### Looking through films that contain silicon for the right ionisation energy

The task here is to pick out, from 14 films that contain silicon, one with an ionisation energy of 3.98 eV to within 0.10 eV. The ionisation energy is calculated one crystal after another, using PBE in Quantum ESPRESSO.

Here is the band gap for each candidate, taken from earlier calculations.

| candidate | crystal structure | film | band gap (eV) |
|---|---|---|---|
| MgSiN2(010) | Pna2_1 | 9.7 Å | 2.90 |
| SiO2(100) | P4_12_12 | 10.2 Å | 2.30 |
| Si15Sb2N18(0001) | – | 7 Å, Sb at the surface | 1.49 |
| Si2Sn(100) | C2/m | 12.3 Å, H-capped | 0.60 |
| SiC(11-20) | P-6m2 | 7.7 Å | 0.91 |
| SiS2(110) | I-42d | 6.0 Å | 2.27 |
| Si2Ge2SnC(010) | Cm | 3.7 Å | 0.74 |
| Si5Te2S8(110) | – | 10 Å, Te at the surface | 1.63 |
| LaNbSi2O8(100) | I-4m2 | 6.9 Å | 2.48 |
| Lu2Si2O7(110) | C2/m | 5.3 Å | 3.66 |
| ZnSiO3(100) | C2/m | 11.8 Å | 1.37 |
| Si3Pb2C5(100) | C2 | 3.7 Å | 0.36 |
| Si2P2O(010) | Cmc2_1 | 12.7 Å | 1.04 |
| Si2N2O(110) | Cmc2_1 | 14.2 Å | 3.69 |

Past results on films that contain silicon point one way. A larger band gap usually comes with a higher ionisation energy, and that helps decide what to try. First candidate: MgSiN2(010). Its ionisation energy comes out at 5.49 eV. Too high. Going to a smaller band gap, I picked ZnSiO3(100) (1.37 eV), which gives 6.32 eV. Against the rule of thumb, ZnSiO3(100) moved away from the target. Band gap is a guide, not the whole story. To lower the result, a candidate with a smaller band gap was selected, namely Si3Pb2C5(100) (0.36 eV). It gave 4.02 eV. Si3Pb2C5(100) meets the target of 3.98 eV with 4.02 eV, after three runs.